Screening silicon-doped crystals that contain arsenic for a chosen substitution energy

Here the question was which of 14 silicon-doped crystals that contain arsenic reaches a substitution energy of 1.77 eV, to within 0.10 eV. The candidates were done one after another with PET-MAD-S 1.6 in UPET.

From earlier calculations, the change in volume per atom of each candidate is already known:

\begin{tabular}{lrrr}
\hline
candidate & crystal structure & defect & change in volume (\%) \\
\hline
GaInAsP & Pm & Si-doped, cell of 24 atoms & -0.32 \\
Ag3AsS4 & P-43m & Si-doped, cell of 32 atoms & -1.26 \\
CdPd5As & P4/mmm & Si-doped, cell of 28 atoms & -0.78 \\
Al3Ga4As7 & Cm & Si-doped, cell of 28 atoms & -0.41 \\
Ga3SbAsP & P3m1 & Si-doped, cell of 24 atoms & -2.59 \\
Th4AsP3 & Im-3m & Si-doped, cell of 32 atoms & 0.06 \\
Al2Ga3As2P3 & Cm & Si-doped, cell of 30 atoms & 0.24 \\
ZnGeAs2 & I-42d & Si-doped, cell of 40 atoms & -0.49 \\
BeGeAs2 & R3m & Si-doped, cell of 28 atoms & -0.71 \\
In6SbAs5 & Pm & Si-doped, cell of 24 atoms & -0.46 \\
Al2BAs3 & P3m1 & Si-doped, cell of 24 atoms & -0.01 \\
Ca4In4SbAs3 & R3m & Si-doped, cell of 48 atoms & -0.91 \\
TaNbAsP & Imm2 & Si-doped, cell of 36 atoms & -0.22 \\
Al4GaAs5 & Imm2 & Si-doped, cell of 30 atoms & 0.11 \\
\hline
\end{tabular}

For silicon-doped crystals that contain arsenic, earlier results suggest a trend: the change in volume per atom and the substitution energy tend to rise together, so those with a larger change in volume per atom mostly have a higher substitution energy. This guides which one to pick.

The first candidate is Si-doped Al3Ga4As7, and its substitution energy comes out at 1.22 eV. Since the value falls short, the next candidate is Si-doped Al2BAs3, whose change in volume per atom of -0.01 % is larger. The result is 1.82 eV. This is close enough to the target of 1.77 eV, so the search ends here, after two runs.